The question for this entry: at which biaxial strain in the (0001) plane does the strain normal to the plane of Cd2TeSe (R3m) reach 0.820 %, within 0.200 %? We answer it with PBE calculations in the unnamed code. The setup allows runs at -2, -1, +1 and +2 % and at nothing in between.

Starting point: +2 %, which gives -1.539 %. The current result is too low. It helps to recall that a crystal that is stretched in a plane usually gets thinner across it. Following that, we moved to +1 %, with a result of -0.783 %. A straight line through the last two runs reaches the target at about -1.1 %. The nearest setting we can use is -1 %, and it gives 0.793 %. This is within the tolerance, and the search is complete after three runs.

All runs from the steps above are gathered here in order of execution.

\begin{tabular}{lr}
\hline
strain (\%) & normal strain (\%) \\
\hline
2 & -1.539 \\
1 & -0.783 \\
-1 & 0.793 \\
\hline
\end{tabular}